## Transverse strain of Lu2ScAlO6 (C2/m) as a function of strain along [010] under uniaxial stress

The question addressed here is which strain along [010] under uniaxial stress gives Lu2ScAlO6 (C2/m) a transverse strain of -0.37 %, with a tolerance of 0.07 %. The answer is obtained from PBEsol calculations in the unnamed code. Runs can be carried out at -3, -1.5, +1.5 and +3 % only.

The search begins at +3 %, where the result is -0.67 %.

With the value too low, the relation that a crystal that is stretched in one direction usually shrinks across it determines the side on which to continue. The run at +1.5 % returns -0.34 %.

This value agrees with the target of -0.37 % within the tolerance, so no further run is required.